### Screening crystals that contain titanium by Debye temperature

We ask which of 13 crystals that contain titanium has a Debye temperature of 508.1 K, within 20.0 K. We compute the Debye temperature for one candidate at a time with SevenNet-l3i5 in SevenNet 0.13.0.

For guidance, the known mean atomic mass of each candidate appears below.

```
candidate             mean atomic mass (u)
TiInP2 (P4/mmm)                       56.2
Ba2Ti4SnPbO12 (Amm2)                  49.2
Ti2NbWO8 (Immm)                       41.7
Ti3NbN4 (P4/mmm)                      36.6
ZrHfTi2Pb4O12 (I4mm)                  69.3
TiTa2V5C4 (P3m1)                      59.4
NaLaTiO4 (I4mm)                       39.1
Hf2TiNbN4 (I-4m2)                     69.2
SrTiGaIr (F-43m)                      99.4
LaTiGe2 (Cmcm)                        83.0
TiTaVC3 (Imm2)                        52.6
TiMoN (I4_1md)                        52.6
TiTaWSi6 (P2)                         64.6
```

Previous results on crystals that contain titanium indicate that the Debye temperature is mostly lower where the mean atomic mass is higher. The search relies on this trend.

The search begins with TiInP2. Its Debye temperature is 355.5 K.

The result undershoots. A lower mean atomic mass should help, so we take Ti3NbN4 (36.6 u). It returns 682.0 K.

The last two results define a straight line. It meets the target at a mean atomic mass of roughly 47.0 u. We take Ba2Ti4SnPbO12 (49.2 u), the nearest candidate left, and obtain 346.8 K.

We draw a straight line through the last two results. It places the target near a mean atomic mass of 43.1 u. The nearest remaining candidate, Ti2NbWO8 at 41.7 u, gives 511.5 K.

This crystal is therefore the one sought, and the search ends.